This section follows a search for the biaxial strain in the (010) plane that brings the density of NbW2MoSi8 (P2/m) to 7.89 g/cm³, with a tolerance of 0.01 g/cm³, based on LDA runs in VASP. Runs are available at 0, +0.75, +1.5 and +2.25 % and at no other settings, which means the setting in question can only be one of these.

At 0 %, the first value obtained is 8.03 g/cm³. It is known that stretching a crystal usually lowers its density. With the current value too high, this pointed the search toward +1.5 %, and the run there gave 7.88 g/cm³. Since the value is within the tolerance, the search ends at this run, having used two runs in total. An interpolation between the runs places the exact value of 7.89 g/cm³ at roughly +1.400 %.